Here we search 15 crystals of space group C2 for one with a band gap of 3.8 eV, accepting a deviation of 0.2 eV. The calculations, made one candidate at a time, use r2SCAN in VASP 6.6.1. These calculations start from crystal structures that had been relaxed with PBEsol.

Before we begin, we collect the known values of mean atomic mass for all candidates in a table.

```
candidate    mean atomic mass (u)
MgZn3Ge4O12                 35.15
Zr2Si3Ge                    56.56
AuBiP2O7                    52.72
Y2Sc2GaInN6                 44.69
Al5Sb2AsN2                  48.14
Li4YTaO6                    32.80
Hf2Si3Ge                    85.64
Ti2Si3Ge                    42.10
TiWSi2Ge2                   72.19
ZnAl2Te2Se2                 76.07
Ta2Si3Ge                    86.46
LiAg3Pt2H4                  72.47
Ta3Si2Ge4                   98.84
LuSc5Ta2O14                 44.80
KCrAs2S7                    42.31
```

To choose among the candidates, we can draw on earlier results for crystals of space group C2. In these, crystals with a higher mean atomic mass mostly have a smaller band gap.

To begin with, we calculate ZnAl2Te2Se2 and find a band gap of 1.9 eV.

Because this is too low, the next run is for AuBiP2O7, a crystal with a lower mean atomic mass (52.72 u). It yields 3.7 eV.

This crystal meets the target within the tolerance, which concludes the search.